**Which of the phosphorus-doped crystals that contain germanium reaches the wanted maximum gap near the Fermi level?**

Our aim is a crystal with a maximum gap near the Fermi level of 0.29 eV, within 0.06 eV, among 10 phosphorus-doped crystals that contain germanium. We calculate candidates one after the other with GFN1-xTB in tblite 0.8.0. The table shows the distance to the site's neighbours of every candidate, taken from earlier calculations.

```
candidate  crystal structure                                                               defect  mean distance to neighbours (Å)
Si3Ge                    R3m  P-doped, +4.5% biaxial strain in the (0001) plane, cell of 28 atoms                            2.504
SiGe5C6                 P31m                                            P-doped, cell of 36 atoms                            2.290
Si2GeC3                 P3m1                                            P-doped, cell of 24 atoms                            1.906
GeC7                   P-43m                                            P-doped, cell of 64 atoms                            1.737
Si3Ge2                  R-3m                                            P-doped, cell of 30 atoms                            2.496
Ge                  P4_32_12                                            P-doped, cell of 24 atoms                            2.513
Si7Ge                  P-42m   P-doped, +2.4% biaxial strain in the (001) plane, cell of 32 atoms                            2.425
SiGe                      Cm                                            P-doped, cell of 30 atoms                            2.423
Si7Ge3                   R3m                                            P-doped, cell of 30 atoms                            2.407
Si5Ge3                  Pmm2   P-doped, +1.5% biaxial strain in the (001) plane, cell of 32 atoms                            2.395
```

For phosphorus-doped crystals that contain germanium, earlier results show that the maximum gap near the Fermi level mostly falls as the distance to the site's neighbours rises, with a larger distance to the site's neighbours giving a smaller maximum gap near the Fermi level. This steers the search. The first candidate is P-doped Si7Ge3, and its maximum gap near the Fermi level comes out at 0.38 eV. The result is too high, so we move to a crystal with a larger distance to the site's neighbours: P-doped Si7Ge, with 2.425 Å. It gives 0.27 eV. The result identifies this crystal as the one sought, which completes the search.